## Determination of the share of Se replaced by Te that sets the lattice parameter b of TlBiSe2 (R-3m)

This search looks for the share of Se replaced by Te that gives TlBiSe2 (R-3m) a lattice parameter b of 4.37 Å, allowing 0.01 Å. All runs are done in ABINIT with PBEsol. The settings at which a run can be performed are 0, 25, 50, 75 and 100 %, and no intermediate values are available.

At 25 %, the first calculation yields 4.31 Å. Below target. To find the direction, the next run is made at 75 %, which gives 4.44 Å. Fitting a straight line to the last two results puts the target near 48 %. The run is made at 50 %, the nearest available setting, and gives 4.37 Å. The value is within the tolerance. The search ends.